We seek the pressure at which Ag2O (Pn-3m) has a mean nearest-neighbour distance of 2.0102 Å, within 0.0030 Å. The answer comes from WC calculations in SIESTA 5.4.2. Only the settings 0, 3, 6 and 12 GPa are available for runs.

A first run at 0 GPa gives 2.0489 Å. The current result is too high. Because pressure usually brings the atoms closer together, the search turned to 6 GPa, which gave 2.0090 Å. The value falls within the tolerance. The search took two runs in all.